Finding the biaxial strain in the (0001) plane at which ZrSnSe4 (P-3m1) reaches a chosen density

For ZrSnSe4 (P-3m1), we look for the biaxial strain in the (0001) plane at which the density comes to 6.02 g/cm³, allowing a deviation of 0.02 g/cm³. Each run uses MACE-MPA-0+D3(BJ) in MACE 0.3.16. Calculations are available only at the following settings: -2.4, -1.2, 0, +1.2 and +2.4 %.

The first run, at 0 %, gives 5.79 g/cm³. The value so far is too low. Because stretching a crystal usually lowers its density, the next setting should lie on the side this indicates, so we try -2.4 %. It gives 6.03 g/cm³. We have reached the target of 6.02 g/cm³ within the tolerance, so we stop. An interpolated estimate for exactly 6.02 g/cm³ is about -2.30 %.